The aim is to set the pressure so that ZrInCu2 (Heusler) reaches an elastic constant C11 of 192.53 GPa, to within 2.00 GPa. Calculations with PET-OMAD-S in UPET are used for this. Only a fixed set of settings is allowed: 0, 2, 4, 6 and 8 GPa.

Run one, at 4 GPa, returns 180.22 GPa. The result lies below the target, and one run gives no direction. So we also run at 8 GPa, which gives 203.68 GPa. A straight line through the last two runs reaches the target at about 6.1 GPa. The nearest setting available is 6 GPa. It gives 191.93 GPa. The target is met, so the search finishes.

All of these runs are collected in the following table. They appear in the order they were carried out.

```
pressure (GPa)  C11 (GPa)
4                  180.22
8                  203.68
6                  191.93
```